Problem: which of 12 crystals of four elements has a shear modulus of 39 GPa, within 5 GPa? We calculate the shear modulus one candidate at a time, with PET-OMAD-S in UPET. The table lists the formation energy of each candidate. These values come from earlier calculations.

```
candidate	formation energy (eV/atom)
ZrSiGe4Sn2 (Cm)	0.052
Sc3Al2GaN6 (Cm)	-1.408
YSc2In3N6 (P3m1)	-0.905
Ti6TaNb5Al12 (I4mm)	-0.333
Ta3Nb3PN5 (C2)	-1.097
AlGa2SbP2 (P3m1)	-0.294
SrCaRu4P4 (Cmmm)	-0.958
HfTa3CN3 (Pm-3m)	-1.213
Zr4HfCN4 (Imm2)	-1.794
ZnHg3Te2S2 (Cm)	-0.230
AlGaAsP (I2_12_12_1)	-0.423
LuScIn2N4 (P2/m)	-0.838
```

We can use a trend found in earlier results for crystals of four elements. In these crystals, the shear modulus is mostly lower where the formation energy is higher. That guides our choice.

The search begins with ZnHg3Te2S2, which gives 15 GPa. Too low. Next comes Ti6TaNb5Al12, with a lower formation energy of -0.333 eV/atom. It yields 56 GPa. That value is too high. A higher formation energy should help, so we try AlGa2SbP2 (-0.294 eV/atom). The result is 36 GPa. The tolerance is met. We have found the crystal after three runs.